**Finding the share of Se replaced by Te that gives HfSeS (single layer) a target mean nearest-neighbour distance**

For HfSeS (single layer), we look for the share of Se replaced by Te that gives a mean nearest-neighbour distance of 2.6136 Å within 0.0030 Å, using PBE calculations in GPAW 26.7.0. The setup permits runs at 0, 25, 50, 75 and 100 %. No intermediate or further settings enter the calculation.

At 0 %, the first calculation yields 2.5997 Å. The first run uses the outermost setting and returns a value that is too low, so every remaining candidate lies on one side of it. The next run uses 50 % and gives 2.6348 Å. A straight line through the last two runs reaches the target at about 20 %. The nearest available setting is 25 %, and it gives 2.6152 Å. That meets the tolerance, so no further run is needed.

We collect every run from the steps above in the following table, in the order of execution.

```
share replaced (%)  mean nearest-neighbour distance (Å)
0                                                2.5997
50                                               2.6348
25                                               2.6152
```